The question is simple to state: what biaxial strain in the (001) plane gives CaMnPb2 (I4/mmm) a volume per atom of 27.021 Å³, to within 0.020 Å³? Calculations with SevenNet-l3i5 in SevenNet 0.13.0 provide the answer. I can only run the calculation at the following settings: -1, 0, +1 and +2 %.

A run at 0 % comes first, and it yields 26.765 Å³. My result is too low at this point. Since stretching a crystal usually gives it more volume, the next setting should be +1 %. It gives 26.893 Å³.

Fitting a straight line through the two latest runs, I estimate +2.0 %. At +2 %, the closest setting available, the value is 27.014 Å³. That meets the tolerance, and the search is complete.